# Selection from crystals of space group P3m1 that contain sulfur by band gap

It was to be found which of 8 crystals of space group P3m1 that contain sulfur reaches a band gap of 0.20 eV, within 0.05 eV. For this, the candidates were calculated one at a time with LDA (VWN), using FLEUR MaX-R8.1. The crystal structures had been relaxed with PBEsol before these calculations were made.

For each candidate, the mean atomic mass, which was known beforehand, is given in the following table.

| candidate | mean atomic mass (u) |
|---|---|
| Cd6SeS5 | 76.14 |
| CdHgTeS | 118.16 |
| Cd2HgS3 | 86.93 |
| Zn2BeCd3S6 | 55.78 |
| Zn5PbS6 | 60.54 |
| Hg6SeS5 | 120.23 |
| Cd3HgSeS3 | 89.12 |
| Zn6SeS5 | 52.63 |

Among crystals of space group P3m1 that contain sulfur, earlier results indicate that the band gap is mostly smaller where the mean atomic mass is higher. This served as a guide in the search. For Hg6SeS5, the first candidate, the band gap came out as 0.00 eV. Too low, so the search moved to a lower mean atomic mass, choosing Cd3HgSeS3 at 89.12 u. It gave 0.22 eV. A value of 0.22 eV was obtained for Cd3HgSeS3, which meets the target of 0.20 eV. Two runs were needed in all.